Search among 12 crystals that contain phosphorus for one with a Debye temperature of 369.29 K, with a tolerance of 7.00 K. The Debye temperature of each candidate is calculated in turn, with SevenNet-0 in SevenNet. From earlier runs, the mean nearest-neighbour distance of each candidate is as follows.

```
candidate         mean nearest-neighbour distance (Å)
Si2P2S (Cmc2_1)                                2.1903
Ga7As2P5 (R3m)                                 2.3872
Al2AsP (P3m1)                                  2.4051
AlInP2 (P-4m2)                                 2.4436
Ga5Sb2As2P (R3m)                               2.5020
In3As2P (Imm2)                                 2.6094
Ga4PN3 (P-43m)                                 2.0621
In4As3P (P3m1)                                 2.6319
In2PTe (R-3m)                                  2.9016
GaIn6P7 (R3m)                                  2.5339
Ta2Co12P7 (P-6)                                2.2208
Zn2PBr (P-6m2)                                 2.5403
```

Earlier results for crystals that contain phosphorus show that those with a larger mean nearest-neighbour distance mostly have a lower Debye temperature. This guides the choice among the candidates. A first calculation on Zn2PBr returns 230.48 K. Below target, so the next pick is Si2P2S, whose mean nearest-neighbour distance, 2.1903 Å, is smaller. Result: 371.32 K. Close enough to 369.29 K. This crystal is the one, found after two runs.